The aim was to find the share of Ga replaced by Al at which the lattice parameter b of Ga2InN3 (Cm) reached 3.301 Å, within 0.004 Å. Each run was a PBE calculation in VASP. No runs were possible at settings other than 0, 25, 50, 75 and 100 %.

A first run was made at 75 %, giving 3.277 Å. The value fell short of the target, and one run alone gave no direction. A run at 100 % followed and gave 3.260 Å. A linear estimate from the last two runs put the target at about 40 %, so the next run was at 50 %, the closest setting available. It gave 3.293 Å. The last step went the right way but not far enough, so the next run was at 0 %, further on. It gave 3.329 Å. The target was enclosed by the results at 0 % and 50 %, and 25 %, lying between them, came next. The value there was 3.311 Å. Since 25 % and 50 % are neighbouring settings and their results enclosed 3.301 Å, no further runs were possible. Neither was within the tolerance. The closest value, 3.293 Å, came from 50 %, and a straight line between the two results reached the target at about 39 %.